The target is a density of 9.57 g/cm³ with a tolerance of 0.20 g/cm³, among 11 crystals of space group P4/mmm that contain palladium. Calculations use AM05 in VASP 6.6.1, one candidate at a time.

The candidates and their known mean atomic masses:

```
candidate,mean atomic mass (u)
In2Pd,112.02
ZnNiPd2,84.23
CoPd,82.68
PdRh,104.66
MnFeNi5Pd,63.83
FeCoNi5Pd,64.33
FeNi5PdRe,80.24
Pd2SiGe,78.39
FePd,81.13
AuPd,151.69
MnFe2PdPt2,110.53
```

Earlier results for crystals of space group P4/mmm that contain palladium show that those with a higher mean atomic mass mostly have a higher density. This guides the choice.

ZnNiPd2 is calculated first and gives 10.73 g/cm³. Since the value exceeds the target, we pick FeCoNi5Pd, with a lower mean atomic mass of 64.33 u. Its result is 9.65 g/cm³. The result meets the target, so this crystal ends the search.